### Setting the change in volume per atom of SiGe (zinc blende) by varying the pressure

Using WC in SIESTA, we search for the pressure at which the change in volume per atom of SiGe (zinc blende) equals −3.477 %, give or take 0.200 %. Calculations are available only at 1.5, 3, 4.5 and 6 GPa, so the answer has to be one of these settings.

Starting at 1.5 GPa, we find −1.734 %. The first run used a setting at the end of the available range, and its result was too high. Only settings on one side therefore remain, and the next to try is 3 GPa, which gives −3.506 %. That is close enough to −3.477 %, and the search stops after two runs. Interpolation between the calculated points puts the setting for exactly −3.477 % at about 2.98 GPa.